### Screening of crystals that contain copper for a target volume per atom

Among 10 crystals that contain copper, a crystal with a volume per atom of 14.19 Å³ within 0.30 Å³ is sought. The candidates are calculated one after another with PBE in the unnamed plane-wave code. Known values of the mean atomic mass for the candidates are collected in the following table.

```
candidate      structure  mean atomic mass (u)
Al4Ni5Cu7          P-43m                    53
Ba2YCu4O8           Cmmm                    50
CuAsH2O4          Pna2_1                    26
Zn5CuO6               Cm                    41
InCuSe2            P-4m2                    84
Tl2CuPb2O6        I4/mmm                    89
CuCrO2              C2/m                    37
Al8Ni2CuAgPt4       Imm2                    80
InCuO2              R-3m                    53
MgCu2SiS4         Pmn2_1                    38
```

For crystals that contain copper, it is known from earlier results that the volume per atom is mostly larger where the mean atomic mass is higher. This relation served as a guide in the search.

The first candidate is InCuSe2, for which a volume per atom of 25.43 Å³ is obtained. This result is too high, so a crystal with a lower mean atomic mass is taken next: CuAsH2O4, with a mean atomic mass of 26 u. It gives 12.97 Å³. A linear estimate from the two most recent results suggests a mean atomic mass of roughly 32 u. The closest candidate left is CuCrO2, at 37 u, which yields 11.03 Å³. For CuCrO2, the result departs from the target rather than approaching it, which shows that the mean atomic mass does not fully determine the outcome. The search proceeds. To raise the result, a crystal with a higher mean atomic mass is selected: Al4Ni5Cu7 (53 u). Its calculation yields 11.99 Å³. The result lies below the target. Accordingly, Al8Ni2CuAgPt4, whose mean atomic mass of 80 u is higher, is calculated next and gives 14.14 Å³. This crystal is therefore the one that was sought, and the search was concluded after five runs.